### Setting the ionisation energy of HfC (zinc blende) by adjusting the thickness of a film with (110) faces

I ask at which thickness of a film with (110) faces the ionisation energy of HfC (zinc blende) reaches 3.17 eV, within 0.02 eV, and answer this with PBE calculations in VASP 6.6.1. For this question I was limited to 3.6, 7.1, 10.7 and 14.3 Å.

The initial run at 14.3 Å gives a value of 3.12 eV. I began at an extreme of the setting range and obtained a value below the target. That left settings on one side only, and I continued with 10.7 Å, which yielded 3.17 eV. This matches the target of 3.17 eV within the tolerance, so I stopped the search after two runs.